Searching among films with (001) faces that contain copper for a chosen work function

Among 8 films with (001) faces that contain copper, I looked for one with a work function of 4.924 eV within 0.030 eV, calculating the work function with LDA in GPAW for one candidate at a time.

Earlier calculations provide the mean nearest-neighbour distance for each of the candidates. These values are collected in the table below.

\begin{tabular}{lrrr}
\hline
candidate & crystal structure & film & mean nearest-neighbour distance (Å) \\
\hline
CuS2(001) & Pa-3 & 11.5 Å & 2.14 \\
CuW(001) & Cmme & 8.0 Å & 2.48 \\
Be3Cu(001) & C2/m & 19.3 Å & 2.18 \\
CuSe2(001) & Pa-3 & 9.0 Å & 2.39 \\
Ga2Cu(001) & P4/mmm & 17.3 Å & 2.54 \\
MgCuO2(001) & – & 8 Å, Cu at the surface & 2.08 \\
CuAgF4(001) & P2\_1/c & 10.6 Å & 1.87 \\
AlCu2Ru2(001) & – & 7 Å, Cu at the surface & 2.54 \\
\hline
\end{tabular}

Among films with (001) faces that contain copper, a larger mean nearest-neighbour distance has in earlier calculations mostly gone together with a smaller work function, and I relied on this to choose the next candidate. I began with CuS2(001) and found a work function of 5.356 eV. That is too high. Moving to a larger mean nearest-neighbour distance, I calculated CuSe2(001), whose mean nearest-neighbour distance is 2.39 Å, and found 5.273 eV. The value exceeds the target. I therefore chose a candidate with a larger mean nearest-neighbour distance, namely Ga2Cu(001) (2.54 Å), and obtained 4.934 eV. This agrees with 4.924 eV within the tolerance, so no further candidates needed to be examined.